Using VASP with PBEsol, we search for the biaxial strain in the (100) plane at which the mean nearest-neighbour distance of K4CuAgP2 (C2/m) equals 2.808 Å to within 0.001 Å. Calculations can be run only at the settings 0, +0.5, +1 and +1.5 %.

The first run, at 0 %, gives 2.794 Å.

The result is too low. Physics helps with the next choice here: stretching a crystal usually moves its atoms apart. Following this, we move to +0.5 %, which gives 2.801 Å.

A straight line through the last two runs reaches the target at about +1.00 %. The nearest setting available is +1 %, which gives 2.808 Å.

This value is close enough to the target, so the search is finished.